A crystal of the required band gap among crystals of space group P3m1 that contain selenium

Out of 13 crystals of space group P3m1 that contain selenium, the aim was to find one with a band gap of 1.436 eV, allowing 0.050 eV. Candidates were calculated one after another with HSE06@PBE in GPAW. The calculations started from structures that had been relaxed with PBEsol.

Before any runs were made, the mean atomic mass of every candidate was available, and the table listed it.

<table>
<tr><th>candidate</th><th>mean atomic mass (u)</th></tr>
<tr><td>Zn2TeSe</td><td>84.33</td></tr>
<tr><td>CaBeSeS</td><td>40.03</td></tr>
<tr><td>Mg2Cd2TeSe3</td><td>79.74</td></tr>
<tr><td>Cd3HgSeS3</td><td>89.12</td></tr>
<tr><td>Zn4TeSe3</td><td>78.25</td></tr>
<tr><td>Ge2PbTe2Se</td><td>114.44</td></tr>
<tr><td>ZnCd2Se3</td><td>87.85</td></tr>
<tr><td>NaLiSe2</td><td>46.97</td></tr>
<tr><td>Mg6Cd2Se3S5</td><td>47.99</td></tr>
<tr><td>ZnPbTeSe</td><td>119.79</td></tr>
<tr><td>Cd6Te5Se</td><td>115.95</td></tr>
<tr><td>BeCd2Te2Se</td><td>94.67</td></tr>
<tr><td>Mg2Cd4SeS5</td><td>61.46</td></tr>
</table>

For crystals of space group P3m1 that contain selenium, earlier results indicated that a higher mean atomic mass mostly went with a smaller band gap. We used this to choose among the candidates. For the first candidate, Cd3HgSeS3, the calculation gave 1.318 eV. The value lay below the target, so the search moved to a lower mean atomic mass. For Zn2TeSe, with 84.33 u, the calculation gave 1.362 eV. Treating the last two results as lying on a straight line suggested a mean atomic mass of about 76.27 u, so Zn4TeSe3, with 78.25 u, was calculated next, yielding 1.413 eV. The value was close enough to 1.436 eV, and the search stopped with this crystal.